### Picking a crystal by Debye temperature from crystals of three elements

Aim: find which of 8 crystals of three elements reaches a Debye temperature of 598 K, give or take 20 K. Method PBE, program VASP 6.6.1, one crystal at a time. The mean atomic mass of each candidate, known before the search:

| candidate | mean atomic mass (u) |
|---|---|
| ScIn3O6 (R3) | 49 |
| Al4PN3 (P-43m) | 23 |
| InAlN2 (P-4m2) | 42 |
| ScAlO3 (R-3) | 24 |
| AlCuO2 (R-3m) | 31 |
| MgCuP (Pnma) | 40 |
| Zn2SeO (Cmmm) | 56 |
| Zr2CuOs (P4/mmm) | 109 |

In earlier results for crystals of three elements, mean atomic masses and Debye temperatures mostly move in opposite directions, a higher mean atomic mass with a lower Debye temperature. That guides which candidate I try. The first crystal I calculate is Zr2CuOs, with a Debye temperature of 306 K. Since the value is too low, I pick Zn2SeO, whose mean atomic mass is lower at 56 u. Result: 286 K. The result for Zn2SeO moved away from the target, against the rule of thumb, so mean atomic mass is not all that counts. I carry on. Since the value is too low, I pick Al4PN3, whose mean atomic mass is lower at 23 u. Result: 758 K. Taking the last two results as a straight line, the target lies at a mean atomic mass near 34 u, so I calculate AlCuO2 (31 u) next: 610 K. It matches 598 K within the tolerance, so this is the crystal I wanted.